We are looking among 11 films with (100) faces that contain silicon for one with a work function of 5.036 eV, give or take 0.040 eV. Each candidate is calculated separately with r2SCAN in VASP. Earlier calculations provide the mean nearest-neighbour distance for every candidate, listed in the following table.

<table>
<tr><th>candidate</th><th>crystal structure</th><th>film</th><th>mean nearest-neighbour distance (Å)</th></tr>
<tr><td>CoNiSi2(100)</td><td>P2_1</td><td>13.2 Å</td><td>2.2629</td></tr>
<tr><td>TiNbSi2Ge2(100)</td><td>C2</td><td>4.3 Å</td><td>2.5150</td></tr>
<tr><td>HfCoNiSi2(100)</td><td>P4/nmm</td><td>3.7 Å</td><td>2.2650</td></tr>
<tr><td>Hf3Si2(100)</td><td>P4/mbm</td><td>3.5 Å</td><td>2.6216</td></tr>
<tr><td>ZrSiS(100)</td><td>P4/nmm</td><td>8.8 Å</td><td>2.5672</td></tr>
<tr><td>Co2NiSi6(100)</td><td>I4/mmm</td><td>3.8 Å</td><td>2.2726</td></tr>
<tr><td>Ti2NiIrSi2(100)</td><td>Pmn2_1</td><td>3.7 Å</td><td>2.4008</td></tr>
<tr><td>HfSi(100)</td><td>Pnma</td><td>6.8 Å</td><td>2.5276</td></tr>
<tr><td>HfNi2Si2(100)</td><td>I4/mmm</td><td>3.7 Å</td><td>2.3079</td></tr>
<tr><td>NiRuSi2(100)</td><td>P2_1</td><td>9.1 Å</td><td>2.3330</td></tr>
<tr><td>TiNiSiGe(100)</td><td>Pmn2_1</td><td>7.7 Å</td><td>2.4062</td></tr>
</table>

In earlier results for films with (100) faces that contain silicon, the work function was mostly smaller where the mean nearest-neighbour distance was larger. This tells us which candidate to try next.

First up is Ti2NiIrSi2(100), which gives 4.559 eV. Too low. We move to a smaller mean nearest-neighbour distance and take Co2NiSi6(100), with 2.2726 Å, which gives 4.807 eV. Below the target, so a smaller mean nearest-neighbour distance is next: CoNiSi2(100) with 2.2629 Å. Result: 5.041 eV. The search stops with this crystal, since it is the one we were looking for.